Among 12 films with (001) faces, which one reaches a density of states near the Fermi level of 0.408 states/eV per atom within 0.040 states/eV per atom? PBEsol calculations in the unnamed code test one candidate at a time. Each candidate's mean nearest-neighbour distance, as found in earlier calculations, appears in the table below.

```
candidate       crystal structure                     film  mean nearest-neighbour distance (Å)
Hf2Ta3(001)                  C2/m                   14.5 Å                                2.777
ScAs(001)               rock salt                   13.5 Å                                2.671
Zr2Hf4Ta9(001)                  –   9 Å, Zr at the surface                                2.742
YMnS2(001)                      –  11 Å, Mn at the surface                                2.508
YS(001)                         –   11 Å, Y at the surface                                2.689
Lu2Sc3As5(001)                  –  14 Å, Lu at the surface                                2.699
Sc3Ti2As5(001)                  –  14 Å, Ti at the surface                                2.580
Y2Sc3As5(001)                   –   14 Å, Y at the surface                                2.700
YC2(001)                   I4/mmm                    6.1 Å                                1.642
Hf4Ti2Ta9(001)                  –   9 Å, Ti at the surface                                2.701
Sc2Hf4Ta9(001)                  –   9 Å, Sc at the surface                                2.740
ThN(001)                        –  13 Å, Th at the surface                                2.494
```

Earlier results for films with (001) faces show that those with a larger mean nearest-neighbour distance mostly have a higher density of states near the Fermi level. This guides the choice among the candidates.

1. The calculation for Sc3Ti2As5(001) comes first and yields 0.578 states/eV per atom.
2. The value is too high. With a smaller mean nearest-neighbour distance of 2.494 Å, ThN(001) is next and gives 0.427 states/eV per atom.

Its result meets the target of 0.408 states/eV per atom within the tolerance, and the search among the crystals ends.